Our target is a lattice parameter c of 4.76 Å for CdAs2 (I4_122), within 0.01 Å. We vary the share of As replaced by P and calculate each setting with PET-OMat-S+D3(BJ) in UPET. The answer has to come from a fixed set of settings, because runs are possible only at 0, 25, 50, 75 and 100 %.

At 50 %, our first run yields 4.61 Å. We fall short of the target, but one point does not tell us which way to move. A second run at 25 % gives 4.69 Å. A linear estimate from the last two runs points to about 3 %. We run at 0 %, the closest setting we have, and get 4.77 Å. This result meets the target within the tolerance, and the search ends.

Here are all the runs from this section, in the order we carried them out.

| share replaced (%) | c (Å) |
|---|---|
| 50 | 4.61 |
| 25 | 4.69 |
| 0 | 4.77 |